At which biaxial strain in the (001) plane does the in-plane stress of WSiGe (I4mm) come to -8.244 GPa, within 1.000 GPa? We run PBEsol calculations in GPAW to find out. We restrict the search to -3, -1.5, +1.5 and +3 %, since the setup allows runs at these settings only.

Our first run uses +1.5 % and returns 6.786 GPa. The last run leaves the value too high. It is known that more stretching needs more tensile stress. Accordingly, the next run takes -3 %, giving -16.072 GPa. By a linear estimate, the target lies at about -1.5 %. The run at -1.5 %, the nearest available setting, gives -7.657 GPa. This falls within the tolerance, which completes the search in three runs.